# Selecting among films with (110) faces by electron affinity

There are 8 films with (110) faces to choose from. We look for one with an electron affinity of 3.340 eV, within 0.040 eV, calculating one candidate at a time with LDA in CP2K 2026.2. The crystal structures had been relaxed beforehand with a different method, PBEsol.

For each candidate, the band gap is already known from previous calculations. The table below shows these values.

```
candidate,crystal structure,film,band gap (eV)
Pb3SeS2(110),I4/mmm,6.0 Å,1.28
ZrGeTe4(110),Cmc2_1,3.8 Å,1.03
InAs(110),zinc blende,10.8 Å,0.58
NaBS2(110),P2_1/c,8.5 Å,1.99
CsBrF(110),I4/mmm,9.1 Å,2.49
KTi2AlO6(110),Amm2,6.4 Å,0.49
AlGaInSb2P(110),C222_1,5.7 Å,0.65
Al7Sb2As5(110),–,"14 Å, Sb at the surface",0.34
```

Among films with (110) faces, a larger band gap has in earlier results mostly gone together with a smaller electron affinity. The search draws on this tendency. Starting with AlGaInSb2P(110), we obtain 3.920 eV. Since the value is too high, the next candidate should have a larger band gap. For Pb3SeS2(110) (1.28 eV), the result is 3.359 eV. With this result the target is met within the tolerance. This crystal is the answer, and the search took two runs.